The target is a band gap of 2.59 eV for SiC (P3m1), within 0.01 eV, and the variable to adjust is the shear strain between [11-20] and [0001]. Each run was a calculation with HSE06 in VASP. The calculations were limited to the settings 0, +0.75, +1.5 and +2.25 %. Any answer therefore refers to one of these values rather than to a point in between.

The search began with a run at 0 %, giving 2.67 eV. The first run used the setting at one end of the available range, and the value it gave was too high. This meant that only the settings on one side of it were left to try, so the next run used +1.5 %, which gave 2.57 eV. With the target between the results for 0 % and +1.5 %, a run at +0.75 % was the obvious next step. It gives 2.62 eV. None of the available settings met the tolerance. The target, 2.59 eV, lies between the results for +0.75 % and +1.5 %, two neighbouring settings, and +1.5 % comes closest with 2.57 eV. Drawing a straight line between the two results gives an estimate of about +1.20 % for the target.